Candidates: 10 crystals of space group P-3m1. Target: a formation energy of −1.305 eV/atom, within 0.050 eV/atom. Method r2SCAN, code VASP, one candidate per run. The mean nearest-neighbour distance of each candidate is known from previous calculations:

```
candidate,mean nearest-neighbour distance (Å)
Ba4Nb2O9,2.17
HfTiVN3,2.14
HfTaN2,2.25
BaHfN2O8,1.54
ZrTi2C3,2.22
Ti5NbN6,2.12
Al3NiRh2,2.53
TaNb2N3,2.19
Ti3Be2Ga,2.57
Sn2PbS3,2.92
```

Trend from earlier results, limited to crystals of space group P-3m1: larger mean nearest-neighbour distance, mostly higher formation energy. Candidates are picked accordingly.

For Al3NiRh2, the first candidate, the formation energy comes out as −0.963 eV/atom. Too high. The next choice is HfTaN2, whose mean nearest-neighbour distance is smaller at 2.25 Å. It yields −1.282 eV/atom. The target value −1.305 eV/atom is met by this crystal, and the search stops.